Calculations with PET-MAD-S 1.6 in UPET were used to establish the strain along [001] under uniaxial stress at which Ba2ZrNbO6 (P4/mmm) attained a density of 6.548 g/cm³, with a tolerance of 0.008 g/cm³. The grid of settings comprised -4.5, -3, -1.5 and 0 % only.

The search began at 0 %, where the value was 6.433 g/cm³.

The run so far had given a value that was too low. The next setting, -1.5 %, was taken on the side indicated because stretching a crystal usually lowers its density. It yielded 6.488 g/cm³.

From the last two points, a linear estimate put the target at roughly -3.1 %. The closest setting, -3 %, was used next and gave 6.544 g/cm³.

The result met the target of 6.548 g/cm³ within the tolerance, so no further runs were made.